# Screening crystals of space group Pm for a set transverse speed of sound

This search runs through 9 crystals of space group Pm, one SevenNet-l3i5 calculation in SevenNet 0.13.0 at a time, until a transverse speed of sound of 2.13 km/s, within 0.05 km/s, turns up. Earlier work has calculated the mean nearest-neighbour distance for all candidates. The table lists them.

| candidate | mean nearest-neighbour distance (Å) |
|---|---|
| Ta2W3C2N3 | 2.19 |
| Mg3CdCu2Te6 | 2.73 |
| Mn3FeCo4P4 | 2.24 |
| HfTiRu2N2 | 2.08 |
| Co2Ni2SiGe3 | 2.33 |
| TaWMo2As2P2 | 2.47 |
| VNi2Pd3SiGe2 | 2.43 |
| ZnCd3Te2SeS | 2.60 |
| Sc3AlN4 | 2.04 |

The search draws on a trend in earlier results for crystals of space group Pm. Those with a larger mean nearest-neighbour distance mostly show a lower transverse speed of sound.

1. We begin with Ta2W3C2N3, which gives 2.97 km/s.
2. Since the value lies above the target, we choose VNi2Pd3SiGe2 for its larger mean nearest-neighbour distance, 2.43 Å. Its result is 2.13 km/s.

With that, the search finds its crystal and ends.